Search for the strain along [100] under uniaxial stress that yields a specified band gap in Nb2O5 (Cmmm)

Runs at different values of the strain along [100] under uniaxial stress were performed with PW91 in VASP 6.6.1 in order to bring the band gap of Nb2O5 (Cmmm) to 1.45 eV, within 0.01 eV. The crystal structures were relaxed beforehand with PBEsol. Only the settings -0.8, 0, +0.8 and +1.6 % could be sampled in the runs.

A first run at -0.8 % gives 1.54 eV. Since the value at the extreme setting used first was too high, the search was continued on the only remaining side, with 0 %. A value of 1.51 eV was obtained. Assuming a linear dependence between the last two points, the target would be reached at about +1.60 %. At +1.6 %, the nearest setting available, 1.46 eV is obtained. The target value, 1.45 eV, is thus reached within the tolerance, and the search was stopped.

A complete list of the runs, arranged in the sequence in which they were carried out, is given in the table below.

| strain (%) | band gap (eV) |
|---|---|
| -0.8 | 1.54 |
| 0 | 1.51 |
| 1.6 | 1.46 |